The task here is to find the strain along [11-20] under uniaxial stress at which the minimum direct gap of Al3GaO6 (R3) comes to 4.890 eV, within 0.001 eV. We answer it by calculation with PBEsol in Quantum ESPRESSO. We are restricted to the settings -2, -1, 0, +1 and +2 %, since these are the only ones for which calculations can be run.

We begin at 0 % and obtain 4.873 eV. This is too low, and a single run does not tell us in which direction to move, so a second run is made at −2 %. It gives 4.890 eV. At −2 % we obtain 4.890 eV, which meets the target of 4.890 eV. The search took two runs.